# Finding the strain along [0001] under uniaxial stress at which ZnHgTeSe (R3m) reaches a target volume per atom

Here is how I found the strain along [0001] under uniaxial stress at which ZnHgTeSe (R3m) has a volume per atom of 29.811 Å³, to within 0.020 Å³. All runs were done with MACE-MPA-0 in MACE. Bear in mind that the calculations can be set up at -3, -2, -1 and 0 % and at no other settings.

To begin with I tried 0 %, which gave 30.249 Å³. Since the value was too high and stretching a crystal usually gives it more volume, the sensible next step was −1 %. It gave 30.105 Å³.

The last two runs, joined by a straight line, point to about −3.0 %. I ran the nearest setting available, −3 %, which came out at 29.821 Å³. Since this lies within the tolerance, the search was complete after three runs.

The runs I mentioned are gathered in the following table, in the same order as I ran them.

```
strain (%)  volume per atom (Å³)
0                         30.249
−1                        30.105
−3                        29.821
```